Selection of a crystal from crystals that contain carbon for a set formation energy

A search was made among 9 crystals that contain carbon for a formation energy of -1.3055 eV/atom, within 0.0700 eV/atom, with each candidate calculated in turn using PBEsol in CP2K. Values of the volume per atom for each candidate were available from earlier calculations and are listed in the following table.

```json
[
  {"candidate": "ZrTaCN (P4/mmm)", "volume per atom (Å³)": 11.40},
  {"candidate": "Nb4BCO2 (P-3m1)", "volume per atom (Å³)": 11.63},
  {"candidate": "Hf2Ti2C3N (R3m)", "volume per atom (Å³)": 10.88},
  {"candidate": "Ge3C (P3m1)", "volume per atom (Å³)": 17.65},
  {"candidate": "In2Ni6C (Fm-3m)", "volume per atom (Å³)": 11.80},
  {"candidate": "Hf8C3N3 (Cm)", "volume per atom (Å³)": 13.44},
  {"candidate": "HfSnC2 (Cm)", "volume per atom (Å³)": 16.12},
  {"candidate": "HfTi3WC5 (R3m)", "volume per atom (Å³)": 10.43},
  {"candidate": "PbB2C2 (I4/mcm)", "volume per atom (Å³)": 12.50}
]
```

The choice of candidates was guided by earlier results for crystals that contain carbon, in which the formation energy was mostly higher where the volume per atom was larger.

1. The search began with Nb4BCO2, which gave a formation energy of -1.2285 eV/atom.
2. Being too high, the result led to the choice of ZrTaCN, a crystal with a smaller volume per atom of 11.40 Å³, which yielded -1.1981 eV/atom.
3. The result for ZrTaCN moved away from the target, contrary to the rule of thumb, which showed that the volume per atom was not the only factor. To lower the result, a candidate with a smaller volume per atom was selected, namely Hf2Ti2C3N (10.88 Å³). It gave -1.2862 eV/atom.

This crystal satisfied the requirement of -1.3055 eV/atom, and the search closed after three runs.